Which biaxial strain in the (001) plane gives HgSe (zinc blende) a mean nearest-neighbour distance of 2.6256 Å, to within 0.0010 Å? Calculations with Stillinger-Weber in LAMMPS are used to find out. Consider only -1.2, 0, +1.2 and +2.4 %, since runs at any other setting are not possible here.

A first calculation at 0 % gives 2.6345 Å. With the value too high, the next setting is chosen on the side indicated by the fact that stretching a crystal usually moves its atoms apart. This is -1.2 %, and the result is 2.6262 Å. The target is met at -1.2 %, where the calculation gives 2.6262 Å. This required two runs.